This entry determines, by PBE calculations in GPAW 26.7.0, the biaxial strain in the (10-10) plane at which MnFeAs (P-62m) attains a mean nearest-neighbour distance of 2.3876 Å within 0.0020 Å. The available settings are limited to -3, -1.5, 0, +1.5 and +3 %. No other settings can be run.

A first calculation at 0 % yields 2.4317 Å.
So far the result is too high. It is known that stretching a crystal usually moves its atoms apart. This points me to -3 %, and that run gives 2.3883 Å.
This meets the target of 2.3876 Å within the tolerance, so no further run is needed.